Among 11 crystals that contain tellurium, the search is for a crystal with an effective hole mass of 2.882 mₑ, allowing 0.010 mₑ. Each candidate's effective hole mass is computed in turn with PBEsol in VASP 6.6.1. Each candidate's band gap is known from earlier work of this kind and is shown in the following table.

| candidate | structure | band gap (eV) |
|---|---|---|
| Zn3CdHgTe5 | Cm | 0.6 |
| Ga2CdTe4 | I-4 | 1.1 |
| Cd4HgTe5 | Cm | 0.3 |
| Zn3Be3Te2Se3S | P31m | 1.9 |
| Zn6Te5Se | P31m | 1.1 |
| ZnAlSbTe | R3m | 1.1 |
| Al2Cu2TeS3 | C2 | 1.2 |
| Mg2BeCd2HgTe6 | Pm | 1.1 |
| Na2TeO3 | P-3 | 3.2 |
| MgTe | NiAs type | 0.8 |
| Y8Te3SO8 | P4/mmm | 1.0 |

In crystals that contain tellurium, as earlier calculations show, a larger band gap mostly coincides with a larger effective hole mass. The search takes this tendency as its guide.

Calculated first, Zn3Be3Te2Se3S has an effective hole mass of 0.377 mₑ. The last result lies below the target, which points to a crystal with a larger band gap. Na2TeO3, at 3.2 eV, produces 2.879 mₑ. This crystal fulfils the requirement, and no further candidates need to be examined.